A screen of crystals that contain magnesium for a desired minimum direct gap

Calculations with mBJ in VASP are used to search 11 crystals that contain magnesium for one whose minimum direct gap comes to 2.83 eV, allowing a deviation of 0.10 eV, with one candidate calculated at a time. The crystal structures used in these calculations had previously been relaxed with LDA. For all candidates the mean atomic mass is known in advance, as the following table shows.

```
candidate    structure  mean atomic mass (u)
MgSe       zinc blende                    52
Mg7ZnO8           Cmmm                    23
MgSiO3            C2/c                    20
MgZn4S5            R3m                    45
MgZn2CdO4         P3m1                    41
Sr3MgPtO6         R-3c                    53
Mg2Zn3O5            Cm                    32
MgZn2Te3          Imm2                    90
MgZn2S3           P3m1                    42
Mg4ZnCdO6         P2/m                    31
Mg4CdHgO6         P2/m                    42
```

The choice of candidates is guided by earlier results for crystals that contain magnesium, in which the minimum direct gap is mostly smaller where the mean atomic mass is higher. The first crystal calculated is MgSe, which gives 4.20 eV. With the value too high, the next choice is Sr3MgPtO6, which has a higher mean atomic mass of 53 u and gives 3.74 eV. Because the value exceeds the target, MgZn2Te3 is tried next, since its mean atomic mass of 90 u is higher. It returns 2.88 eV. The search therefore ends with this crystal, which matches the target of 2.83 eV after three runs.